Target volume per atom of InSb (zinc blende) and the corresponding biaxial strain in the plane normal to [111]

At what biaxial strain in the plane normal to [111] does InSb (zinc blende) have a volume per atom of 36.93 Å³, within 0.10 Å³? This is determined by calculation, using PBE in the unnamed code. Calculations can only be run at the following settings: -1.67, 0, +0.83 and +2.08 %.

We began at 0 %, which gives 36.51 Å³. It is known that stretching a crystal usually gives it more volume. As the present value is too low, the next run uses +0.83 %, which returns 36.95 Å³. This is within tolerance of the target, so the search ends after two runs. For exactly 36.93 Å³, interpolation between the runs gives a setting of about +0.792 %.